# Screening films with (101) faces for a target work function

Here we search for a work function of 4.12 eV, within 0.06 eV, among 15 films with (101) faces. Candidates are calculated one at a time with PBEsol in VASP 6.6.1.

For each candidate, the mean nearest-neighbour distance is known from earlier calculations, as shown in the table.

| candidate | crystal structure | film | mean nearest-neighbour distance (Å) |
|---|---|---|---|
| CoNiSi4(101) | P4/mmm | 9.2 Å | 2.289 |
| Al3Cu2(101) | I4/mmm | 5.4 Å | 2.486 |
| CoMo2(101) | I4/mcm | 7.4 Å | 2.413 |
| PtO(101) | P4_2/mmc | 10.7 Å | 2.004 |
| BaFe2As2(101) | I4/mmm | 3.7 Å | 2.505 |
| Zr2Fe(101) | I4/mcm | 8.3 Å | 2.511 |
| InTe(101) | I4/mcm | 10.8 Å | 2.884 |
| TlNi2S2(101) | I4/mmm | 10.7 Å | 2.322 |
| ZnIr2B2(101) | I4/mmm | 8.6 Å | 2.181 |
| FeO(101) | P4_2/mmc | 4.8 Å | 1.865 |
| SrCo2As2(101) | I4/mmm | 3.7 Å | 2.407 |
| ZnIn2(101) | I4/mcm | 6.3 Å | 2.785 |
| LaFe2PN(101) | – | 7 Å, N at the surface | 2.070 |
| CoSn2(101) | I4/mcm | 8.2 Å | 2.580 |
| FeSn2(101) | I4/mcm | 6.1 Å | 2.583 |

Earlier results tell us something useful here: among films with (101) faces, the work function is mostly smaller when the mean nearest-neighbour distance is larger. The choice of candidates follows this trend.

We start with TlNi2S2(101). Its work function is 4.88 eV. The result is above the target. We therefore pick a crystal with a larger mean nearest-neighbour distance, FeSn2(101) (2.583 Å), and get 4.24 eV. That is too high, so the next candidate should have a larger mean nearest-neighbour distance: ZnIn2(101), with 2.785 Å. It gives 4.12 eV. That is close enough to the target of 4.12 eV, so the search ends with this crystal after three runs.